**TaW2 (P-3m1): determination of the thickness of a film with (10-10) faces required for a specified work function**

At what thickness of a film with (10-10) faces does TaW2 (P-3m1) have a work function of 4.33 eV, within 0.01 eV? This is determined by calculation, using PBE in GPAW. The settings that can be calculated are 3.9, 7.9, 11.8 and 15.8 Å. Values in between cannot be run.

The initial run was made at 7.9 Å and gave 4.28 eV.
That is too low. To establish the direction, a second run at 11.8 Å was made, giving 4.20 eV.
Wrong direction: the next run was therefore at 3.9 Å, on the opposite side, and gives 4.33 eV.
The result is within tolerance of the target of 4.33 eV, and the search closes here.